The following question is considered: at which biaxial strain in the (0001) plane is a band gap of 0.52 eV obtained for GeTe (R3m), within 0.02 eV? It is answered by calculations with r2SCAN in VASP. The settings open to calculation are restricted to -2, -1, 0, +1 and +2 %.

At 0 %, the first run yields 0.58 eV. The result lies above the target, and one run does not indicate the direction of change. A second run is therefore made at -1 %, giving 0.51 eV. This value lies within the tolerance of the target, so the search is concluded after two runs.